Our aim is to find the biaxial strain in the (100) plane at which BaSrTiSnO6 (Pmmm) has a band gap of 2.479 eV, within 0.020 eV. To this end we carry out a series of LDA calculations in VASP 6.6.1. Here the choice is limited: a run can be performed at -1.2, 0, +1.2 and +2.4 %, and at no other setting.

We begin at 0 %, where the calculation yields 2.818 eV. We are above the target and need a second point to see which way to go. At +2.4 % the calculation gives 2.487 eV. Since this is within the tolerance of the target, the search ends at this point.